Using PET-OMat-S in UPET 0.3.1, we calculate the maximum zone-centre phonon frequency without LO shift of 15 crystals that contain barium one by one until we find a maximum zone-centre phonon frequency without LO shift of 577 cm⁻¹ within 20 cm⁻¹.

The table lists the mean atomic mass of the candidates, which is known in advance.

| candidate | structure | mean atomic mass (u) |
|---|---|---|
| Ba2BiSbS6 | Fm-3m | 79.78 |
| Ba2AgAuP2 | P-6m2 | 106.91 |
| BaLu2Zr | P-6m2 | 144.62 |
| Ba3Te2Se | P-6m2 | 124.36 |
| BaHfAl2O6 | R3 | 46.58 |
| Ba3AsN | Pm-3m | 100.18 |
| Ba3MoO6 | C2/m | 60.39 |
| BaLi4N2 | I4_1/amd | 27.59 |
| Ba2LaFeO6 | Fm-3m | 56.54 |
| Ba2TiMnO6 | P4/mmm | 47.35 |
| BaTiCuH6 | F-43m | 28.31 |
| BaNbPt4 | F-43m | 168.43 |
| Ba6Pd5O15 | R32 | 61.39 |
| BaSrIn4P4 | P-3m1 | 80.81 |
| BaCd2P2 | P-3m1 | 84.82 |

For crystals that contain barium, earlier results suggest a simple rule: a higher mean atomic mass usually means a lower maximum zone-centre phonon frequency without LO shift. We let this rule steer the search.

The first candidate is Ba3AsN, and its maximum zone-centre phonon frequency without LO shift comes out as 116 cm⁻¹.

As the value falls short of the target, the next candidate is chosen with a lower mean atomic mass. This is BaHfAl2O6 (46.58 u), which yields 679 cm⁻¹.

From the last two results, a linear estimate gives a mean atomic mass of about 56.29 u. Among the crystals not yet calculated, Ba2LaFeO6 is closest with 56.54 u. Its result is 543 cm⁻¹.

The result is below target, so Ba2TiMnO6, with a lower mean atomic mass of 47.35 u, is next. It gives 571 cm⁻¹.

The search ends here, since this is the crystal we wanted.